### Matching a required static permittivity within a set of crystals of two elements

Among 14 crystals of two elements, a crystal with a static permittivity of 5.65 (tolerance 0.30) was sought. Each candidate was calculated in turn with PBE+D3(BJ) in VASP.

Values of minimum direct gap for all candidates, taken from previous calculations, were as follows.

```
candidate,structure,minimum direct gap (eV)
ZnSe,wurtzite,1.34
CdCl2,P-4m2,2.95
MgI2,P6_3mc,3.77
PbI2,CdI2 type,2.18
ZnCl2,R-3m,4.30
BaCl2,P-62m,4.56
SiS2,P2_1/c,3.11
SnCl4,P2/c,2.33
GaP,zinc blende,1.85
AlN,wurtzite,4.24
MoSe2,P6_3/mmc,1.46
SeS2,C2,1.61
KBr,CsCl type,4.37
CsCl,rock salt,4.97
```

Earlier results for crystals of two elements showed that those with a larger minimum direct gap mostly had a lower static permittivity. This trend was used to choose the next candidate.

Run one was done for SeS2 and gave 9.66. Since the value exceeded the target, SiS2 was chosen for its larger minimum direct gap of 3.11 eV. The result was 6.21. Too high. The next candidate, MgI2, had a larger minimum direct gap (3.77 eV) and gave 7.44. The result for MgI2 moved away from the target, contrary to the rule of thumb, so the minimum direct gap was not all that counted. The search continued. To bring the value down, a larger minimum direct gap was needed. BaCl2, at 4.56 eV, was calculated and returned 11.77. BaCl2 did not follow the rule of thumb: its result moved away from the target. The minimum direct gap alone was therefore not decisive, and further candidates were calculated. With the result too high, the search moved to a larger minimum direct gap: CsCl (4.97 eV), which gave 5.75. This crystal satisfied the criterion, and the search was closed.